Which biaxial strain in the (100) plane gives ScGaN2 (P4/mmm) the volume per atom we want

This search looks for the biaxial strain in the (100) plane that gives ScGaN2 (P4/mmm) a volume per atom of 10.75 Å³, within 0.01 Å³. All runs use PBE in VASP. The available settings are -0.5, 0, +0.5 and +1 %, and no others can be run.

Starting at 0 %, we get 10.83 Å³.

We know that stretching a crystal usually gives it more volume. With the current value too high, that points toward -0.5 %, which comes out at 10.75 Å³. The target of 10.75 Å³ is met within the tolerance, and the search ends here.